Calculations with PBE+D3(BJ) in GPAW are used to find, among 11 crystals that contain bismuth, a crystal whose minimum direct gap equals 1.694 eV to within 0.060 eV. Only one candidate is calculated at a time. Earlier calculations provide the formation energy of every candidate, as summarised in the table below.

<table>
<tr><th>candidate</th><th>formation energy (eV/atom)</th></tr>
<tr><td>AgBiCl4 (C2/m)</td><td>-0.879</td></tr>
<tr><td>BiSe2 (C2/m)</td><td>-0.310</td></tr>
<tr><td>Bi4TeSe4O (Cm)</td><td>-0.431</td></tr>
<tr><td>Cu2BiSbTe4 (P2_1/m)</td><td>-0.043</td></tr>
<tr><td>Cu2BiSbO4 (P2_1/m)</td><td>-0.728</td></tr>
<tr><td>InBiSe3 (C2/m)</td><td>-0.444</td></tr>
<tr><td>YBiI6 (R3)</td><td>-1.293</td></tr>
<tr><td>BiSeCl (Pnma)</td><td>-0.726</td></tr>
<tr><td>CuBiCl4 (C2/m)</td><td>-0.799</td></tr>
<tr><td>Bi3SbTe4Se2 (Cm)</td><td>-0.243</td></tr>
<tr><td>Bi5AsTe3Se3 (P3m1)</td><td>-0.191</td></tr>
</table>

Earlier results for crystals that contain bismuth show that those with a higher formation energy mostly have a smaller minimum direct gap. This was used to guide the choice of candidates. A first calculation is performed for Bi4TeSe4O and yields a minimum direct gap of 0.317 eV. As the value falls short of the target, a candidate with a lower formation energy is chosen, namely CuBiCl4 (-0.799 eV/atom), which yields 0.667 eV. With the result below the target, YBiI6 is selected next for its lower formation energy of -1.293 eV/atom. This yields 2.878 eV. Assuming a linear relation between the last two points, the target corresponds to a formation energy of roughly -1.028 eV/atom. Among the candidates left, AgBiCl4 is closest at -0.879 eV/atom, and it yields 1.644 eV. As this value lies within the tolerance of the target, the search among the crystals was concluded with this candidate.